It is to be determined at which biaxial strain in the (001) plane a volume per atom of 13.09 Å³ ± 0.02 Å³ is obtained for ZrHfCo4Si4 (C2/m). PET-OMat-S calculations are run in UPET for this. The runs are restricted to -2.4, -1.6, -0.8 and 0 %.

The search is started at -1.6 %, where 13.20 Å³ results. Because stretching a crystal usually gives it more volume, a value that is too high indicates on which side the next setting should lie. The setting -2.4 % was taken and yielded 13.08 Å³. Since the tolerance is satisfied, the search stops at this point, after two runs. By interpolation between runs, the exact value of 13.09 Å³ corresponds to about -2.333 %.